The problem is to find which of 13 crystals with the spinel structure that contain oxygen has a mean nearest-neighbour distance of 2.01 Å, within 0.01 Å. The mean nearest-neighbour distance is calculated with MACE-MPA-0 in MACE, for one candidate at a time.

The known values of the mean atomic mass for the candidates are given in the following table.

| candidate | mean atomic mass (u) |
|---|---|
| CdNi2O4 | 42 |
| GeNi2O4 | 36 |
| CoNi2O4 | 34 |
| FeRh2O4 | 47 |
| In2CdO4 | 58 |
| ZnAl2O4 | 26 |
| MgIn2O4 | 45 |
| MgNi2O4 | 29 |
| Cu2SnO4 | 44 |
| LiTi2O4 | 24 |
| Ga2CdO4 | 45 |
| GeFe2O4 | 35 |
| Sc2ZnO4 | 31 |

For crystals with the spinel structure that contain oxygen, earlier results indicate that the mean nearest-neighbour distance is mostly larger where the mean atomic mass is higher. The choice of candidate is guided accordingly.

Starting with Sc2ZnO4, we obtain 2.07 Å.

As the result is too high, we proceed to LiTi2O4, whose mean atomic mass of 24 u is lower. The calculation gives 2.01 Å.

This crystal is therefore the one sought, and the search ends here.